### Locating the strain along [1-100] under uniaxial stress at which Mo2SeS3 (P3m1) attains a given density

Using PBE+D3(BJ) in the unnamed plane-wave code, we determined the strain along [1-100] under uniaxial stress required for the density of Mo2SeS3 (P3m1) to equal 5.63 g/cm³ within 0.01 g/cm³. Runs are available at -3, -1.5, 0, +1.5 and +3 % and at no other settings.

At 0 %, the initial run gave a value of 5.68 g/cm³. It is known that stretching a crystal usually lowers its density. With the current value too high, the search moved to +1.5 %, where the result was 5.63 g/cm³. With this value inside the tolerance, the search was concluded.